Candidates from crystals that contain europium for a given longitudinal speed of sound

Question: which of 8 crystals that contain europium has a longitudinal speed of sound of 3.169 km/s, within 0.050 km/s? The longitudinal speed of sound is calculated for one candidate at a time, with PBE in VASP.

The mean atomic mass, already known, is listed for each candidate:

| candidate | mean atomic mass (u) |
|---|---|
| Eu3GaO (Pm-3m) | 108 |
| BaEu3O4 (Pm-3m) | 82 |
| EuTe (rock salt) | 140 |
| EuS (rock salt) | 92 |
| Eu3CdO4 (Pm-3m) | 79 |
| EuO (rock salt) | 84 |
| Ba3EuO4 (Pm-3m) | 78 |
| EuSe (rock salt) | 115 |

For crystals that contain europium, earlier results link a higher mean atomic mass with a lower longitudinal speed of sound in most cases. Candidates are picked with this in mind.

The first calculation, for EuS, gives 4.158 km/s. To bring the value down, EuTe is chosen (mean atomic mass 140 u, higher). Result: 3.139 km/s. This crystal fits the target, and the search ends after two runs.